Target: an electron affinity of 5.06 eV, within 0.07 eV, for one of 12 films with (11-20) faces. Calculations are done one at a time with SCAN in GPAW. Relaxation of the structures was done separately, with PBEsol, before the runs listed here.

Known band gap values for the candidates, from earlier calculations:

\begin{tabular}{lrrr}
\hline
candidate & crystal structure & film & band gap (eV) \\
\hline
GaBAs2(11-20) & R3m & 7.4 Å & 0.8 \\
AlGa2As2P(11-20) & P3m1 & 7.9 Å & 1.3 \\
GeTe(11-20) & R3m & 12.5 Å & 0.6 \\
Si2Ge(11-20) & P-3m1 & 7.8 Å, H-capped & 1.4 \\
GaAlN2(11-20) & P3m1 & 9.4 Å & 2.8 \\
Al2GaAsP2(11-20) & P3m1 & 5.9 Å & 0.6 \\
Al2GaAs2P(11-20) & P3m1 & 5.9 Å & 0.5 \\
GaTlAsP(11-20) & R3m & 6.2 Å & 0.5 \\
AlGaSbP(11-20) & P3m1 & 12.3 Å & 0.9 \\
AlBPN(11-20) & R3m & 9.5 Å & 1.4 \\
Si5Sn(11-20) & P3m1 & 5.9 Å, H-capped & 1.7 \\
Ga2AsP(11-20) & R3m & 3.9 Å & 1.9 \\
\hline
\end{tabular}

Earlier results for films with (11-20) faces show that those with a larger band gap mostly have a smaller electron affinity. This guides the choice.

Starting with Ga2AsP(11-20), the electron affinity comes out at 3.69 eV.

To bring the value up, Al2GaAs2P(11-20) is chosen (band gap 0.5 eV, smaller). Result: 5.08 eV.

This is the crystal that was looked for, so the search stops here.